Which of 12 crystals that contain germanium has a refractive index of 2.384, within 0.040? We answer this by calculating one candidate at a time with PBE in VASP. For each candidate, the minimum direct gap is known from previous calculations, as listed here.

```
candidate,minimum direct gap (eV)
Hf2GeN4 (I-42d),1.72
Zr3GeO8 (C2/m),2.15
Si3Ge3N8 (P-6),3.01
TiSi2GeN4O2 (P1),2.66
GeC2O6 (C222),3.99
HfGeO4 (P-42_1m),2.29
TiGeO4 (Pmn2_1),1.56
ZrTiGe2O6 (Fm-3m),1.65
HfGeO3 (cubic perovskite),1.88
SiGe5N8 (I-4),2.04
Zr2GeO6 (C2),4.63
TiGeO3 (P4mm),2.66
```

Among crystals that contain germanium, a larger minimum direct gap mostly goes with a lower refractive index, as earlier results show. We use this to choose which candidate to calculate.

1. The first candidate is TiSi2GeN4O2. Its refractive index comes out as 2.057.
2. Too low. The next candidate should have a smaller minimum direct gap, so we take HfGeO3, whose minimum direct gap is 1.88 eV. Result: 2.859.
3. From a linear estimate through the two most recent results, the target should lie at a minimum direct gap of about 2.34 eV. The next candidate is HfGeO4, with 2.29 eV, and it gives 2.175.
4. A straight line through the two latest points gives a minimum direct gap of about 2.16 eV. The nearest candidate left is Zr3GeO8 (2.15 eV), which gives 2.252.
5. The value falls short of the target. A candidate with a smaller minimum direct gap is SiGe5N8 (2.04 eV), and its result is 2.368.

The calculation for SiGe5N8 gives 2.368, which meets the target of 2.384. In total, five runs were needed.